# Finding the strain along [11-20] under uniaxial stress that gives TiS (NiAs type) the wanted volume per atom

Question: at which strain along [11-20] under uniaxial stress does TiS (NiAs type) reach a volume per atom of 14.299 Å³, to within 0.010 Å³? The answer comes from PBEsol calculations run in GPAW. The available runs cover -1.5, 0, +1.5 and +3 %, and nothing in between or beyond.

We start at -1.5 %, which gives 14.194 Å³.

The value so far is too low. Since stretching a crystal usually gives it more volume, the next setting to try is 0 %, which gives 14.294 Å³.

That counts as a match for the target, and the search ends here after two runs.